Tuning the density of BaCdBiF (P4/nmm) by varying the strain along [001] under uniaxial stress

Here it is shown how the strain along [001] under uniaxial stress can be found at which the density of BaCdBiF (P4/nmm) equals 7.405 g/cm³ to within 0.005 g/cm³. Each run is a calculation with PET-MAD-S 1.6 in UPET. For this question, the settings at which runs can be carried out are -2, -1, 0, +1 and +2 %, and no others.

The first run is made at 0 %, and a value of 7.351 g/cm³ is obtained.

So far the result is too low. It is known that stretching a crystal usually lowers its density. Accordingly, −2 % is tried next, and 7.403 g/cm³ is obtained. The required accuracy has been reached, and the search is finished with two runs.